Among 12 crystals of space group R-3c, we search for one with an effective electron mass of 0.5 mₑ within 0.1 mₑ, calculating each candidate separately with r2SCAN in VASP 6.6.1. These values were computed on structures relaxed beforehand with PBEsol.

The band gap of each candidate is known from earlier calculations and is listed in the table below.

```
candidate,band gap (eV)
ZnSiO3,3.140
Ga2O3,3.425
ZnCO3,4.354
NbCuO3,0.420
LaAlO3,4.568
Ga2S3,1.158
Zn3AuSbO6,0.374
AlInO3,2.776
YAlO3,5.737
AlBO3,6.818
CaCO3,5.720
LuYO3,3.699
```

Among crystals of space group R-3c, earlier results show that the effective electron mass is mostly larger where the band gap is larger. This rule guides the search.

We begin with YAlO3 and obtain 1.0 mₑ.

Too high, then. Next is LuYO3, whose band gap of 3.699 eV is smaller, and it yields 0.5 mₑ.

With this crystal the search ends after two runs.